On the pressure required for a target lattice parameter c in RuO2 (rutile)

The question addressed here is at which pressure the lattice parameter c of RuO2 (rutile) equals 3.091 Å to within 0.001 Å. Calculations with WC in SIESTA 5.4.2 are used to answer it. The available runs are restricted to the settings 0, 3, 6 and 9 GPa.

The first run, at 0 GPa, gives 3.107 Å. As the current value is too high and pressure usually shortens the lattice parameters, the search moves to 3 GPa. The result there is 3.102 Å. The last two results, joined by a straight line, reach the target at roughly 9.6 GPa. At 9 GPa, the nearest available setting, the result is 3.091 Å. With this result the target of 3.091 Å is met within the tolerance, and the search ends.